Which of 15 crystals of four elements reaches an effective electron mass of 1.067 mₑ? A deviation of up to 0.050 mₑ is accepted. The candidates are calculated one after the other, using PBEsol in Quantum ESPRESSO. Earlier calculations give the band gap for every candidate. The table lists them.

```
candidate          band gap (eV)
ZnPb3Se2S2 (Cm)             0.74
Mg6TeSe2S3 (Cm)             1.92
Sc2AlBiO6 (Cm)              1.79
Al3Ga2BN6 (P31m)            3.37
SrAl2B2S7 (R32)             2.39
ZnCd3TeSe3 (P3m1)           0.45
Na8TiSiO8 (P1)              3.21
SrLa2TiO6 (R32)             2.25
ZnCdSi2As4 (I-4)            0.80
BaMgTi2O6 (R3m)             2.55
Li2TaPO6 (R3)               3.70
BaZr2PbO6 (Pmm2)            3.36
Ti2GeSnO8 (P-1)             1.58
Na4TeSeO6 (P3)              3.46
Ca4SbAsO (I4mm)             1.04
```

Earlier results cover crystals of four elements. Within this group, the effective electron mass is mostly larger when the band gap is larger. This trend guides the next choice.

1. The first calculation is for BaMgTi2O6. The result is 1.461 mₑ.
2. Since the value is too high, Ti2GeSnO8 follows. Its band gap of 1.58 eV is smaller. The calculation gives 1.058 mₑ.

The tolerance is met. This crystal is the result of the search.